### Finding the pressure that gives NbN (WC type) a chosen change in volume per atom

For NbN (WC type), which pressure gives a change in volume per atom of −2.8 %, within 0.1 %? We answer this with calculations in UPET, using PET-OMAD-S. Runs are possible at 3, 6, 9 and 12 GPa and at no other settings.

The search starts at 6 GPa. The result there is −1.9 %.
The value is too high. A single run cannot tell us in which direction to move, so we try 9 GPa next, which gives −2.8 %.
This is within the tolerance of the target, and the search is complete.